Target maximum zone-centre phonon frequency without LO shift 194 cm⁻¹, tolerance 20 cm⁻¹, among 13 crystals of four elements. Calculations one candidate at a time, r2SCAN in the unnamed code.

Each candidate's mean atomic mass is already available:

| candidate | mean atomic mass (u) |
|---|---|
| SrMnTeO6 (P312) | 41 |
| ZnCd5Te4Se2 (P3m1) | 108 |
| ScTaMnCo (P4mm) | 85 |
| Sr2ZrTiO6 (I4/m) | 41 |
| Y2ScCu3O6 (C2/m) | 42 |
| MgCd4Te3Se2 (R3m) | 101 |
| Zr2HfSnO8 (I-42m) | 51 |
| HgSnCO (R3m) | 87 |
| Al3Ga2InAs6 (P3m1) | 65 |
| AlCuSeS (I2_12_12_1) | 50 |
| Sr2CdSe2F2 (P-4m2) | 69 |
| KLaRu2O6 (Amm2) | 48 |
| Sr2NbInO6 (Fm-3m) | 48 |

Earlier results for crystals of four elements show that a higher mean atomic mass mostly goes with a lower maximum zone-centre phonon frequency without LO shift. This guides the choice of the next candidate.

For Sr2ZrTiO6, calculated first, the result is 820 cm⁻¹.

The result is too high. The next candidate is MgCd4Te3Se2, with a higher mean atomic mass of 101 u. It gives 301 cm⁻¹.

Since the value is above the target, ZnCd5Te4Se2 follows, with its higher mean atomic mass of 108 u. It gives 190 cm⁻¹.

This crystal is the one sought. Search complete.